Our target is a band gap of 1.189 eV for Cd4Te2SeS (Cm), within 0.009 eV, and the setting to vary is the share of Cd replaced by Zn. Each run is an HSE03 calculation in VASP. Each structure had first been relaxed with PBEsol, a separate method from that used for the calculations themselves. Any answer has to come from a short list, since runs are available at 0, 12.5, 50, 87.5 and 100 % and nowhere in between.

We begin at 12.5 %, which yields 0.862 eV. This is below the target, but one run alone cannot say in which direction to move. A second run at 0 % gives 0.753 eV. A straight line through the last two runs reaches the target at about 50 %. The nearest available setting is 50 %, which gives 0.920 eV. We are heading the right way but have not gone far enough, so 87.5 % comes next. It gives 1.194 eV. The result is within the tolerance, so the search finishes after four runs. Between the runs, an interpolation puts exactly 1.189 eV at about 86.8 %.